Calculations with PBE, run in CP2K, are used here to find the share of Se replaced by S that brings the formation energy of SnBi2Se3 (Immm) to -0.225 eV/atom within 0.002 eV/atom. Runs are possible at 0, 33.3, 66.7 and 100 %, and at no other settings.

The search opens at 100 %, with a result of -0.204 eV/atom.
With the first run at a limit of the range and its value too high, the remaining candidates all lie on one side. Trying 33.3 % next gives -0.226 eV/atom.
This lands close enough to the target of -0.225 eV/atom, and the search stops there.